## Which share of Ti replaced by Hf gives TiC (rock salt) the wanted lattice parameter a

The task is to find the share of Ti replaced by Hf that brings the lattice parameter a of TiC (rock salt) to 4.4642 Å within 0.0200 Å. I use PET-OMAD-S in UPET for each run. Runs are only possible at 0, 25, 50, 75 and 100 %.

At 25 % I obtain 4.3921 Å. The result falls short of the target. I do not yet know the direction, so I try 0 % next, giving 4.2932 Å. A linear estimate from the last two runs puts the target at about 43 %. I use the nearest setting, 50 %, and obtain 4.4717 Å. This is within the tolerance, so the search ends here after three runs.